Which of 8 crystals that contain gallium has a minimum optical phonon frequency of 56.6 cm⁻¹, within 4.0 cm⁻¹? The minimum optical phonon frequency is calculated for one candidate at a time with PET-MAD-S 1.6 in UPET 0.3.1. For each candidate, the table gives the known mean atomic mass.

```
candidate   structure  mean atomic mass (u)
Y2GaBAs4           Pm                    70
Ga2InSb2As       Imm2                    95
ScAl2GaN4        P3m1                    28
Al2GaSb3         Imm2                    81
AlGaSeO6      P-42_1m                    30
Ga5SbAs2P2         Cm                    68
Al2GaAsN2       I-4m2                    38
GaIn2As2N        Imm2                    77
```

Earlier results for crystals that contain gallium show that those with a higher mean atomic mass mostly have a lower minimum optical phonon frequency. This guides the choice of candidates.

The search begins with Ga5SbAs2P2, which gives 63.8 cm⁻¹. This is too high, so a crystal with a higher mean atomic mass comes next: GaIn2As2N, whose mean atomic mass is 77 u. It gives 48.0 cm⁻¹. Linear estimate from the last two results: a mean atomic mass of about 72 u. Nearest among those left is Y2GaBAs4 with 70 u. Its result is 57.0 cm⁻¹. This is the crystal that was looked for, and the search ends here.